Let us ask at what strain along [1-100] under uniaxial stress the density of HfTi4Se10 (P-3m1) equals 6.057 g/cm³, allowing a tolerance of 0.006 g/cm³. The answer comes from calculations with PBE+D3(BJ), made in VASP. We are restricted to the settings -1.5, -0.75, 0, +0.75 and +1.5 %, since these are the only ones for which calculations can be run.

We begin at −1.5 % and obtain 6.111 g/cm³.

It helps here to recall that stretching a crystal usually lowers its density. The value obtained so far is too high, so the next run uses −0.75 %, on the side this indicates, and yields 6.082 g/cm³.

A straight line through the last two runs reaches the target at about −0.10 %. The nearest setting available is 0 %, which gives 6.054 g/cm³.

With 6.054 g/cm³ at 0 % the target is met, and the search ends after three runs.